A crystal with a mean nearest-neighbour distance of 2.1589 Å, to within 0.0300 Å, is to be found among 14 crystals that contain zinc. Each candidate is calculated in turn with PBE in VASP.

The mean atomic mass of each candidate is already known and is listed below.

| candidate | structure | mean atomic mass (u) |
|---|---|---|
| HfZnTl2S4 | C2/m | 97.61 |
| MgZnO2 | Pmn2_1 | 30.42 |
| ZnTl2I4 | P2_1 | 140.25 |
| ZnGeAsP | R3m | 60.98 |
| Ti2ZnNiO6 | R3 | 31.58 |
| ZnCdSeS | I2_12_12_1 | 72.21 |
| MgZn2CdS4 | Pm | 49.46 |
| Zn7Se5S2 | R3m | 65.47 |
| Zn5Te3Se2 | C2/m | 86.76 |
| MgZn2O3 | Cm | 33.84 |
| Zn6InBi | R-3m | 89.51 |
| Na2Zn2AgAu | P-6m2 | 80.26 |
| CaNdTaZnO6 | F-43m | 52.66 |
| Zn2CdCu2O5 | R3m | 45.03 |

For crystals that contain zinc, earlier results indicate that the mean atomic mass and the mean nearest-neighbour distance mostly rise together. Candidates were therefore chosen on this basis.

Zn6InBi is calculated first. A mean nearest-neighbour distance of 2.6935 Å is obtained. With the result too high, Zn2CdCu2O5 is taken next, as its mean atomic mass of 45.03 u is lower. It gives 2.0070 Å. The straight line through the two latest results indicates a mean atomic mass of about 54.87 u. Among those left, CaNdTaZnO6, at 52.66 u, is nearest. It yields 2.1459 Å. The target 2.1589 Å is thereby met, so this crystal was taken as the one looked for.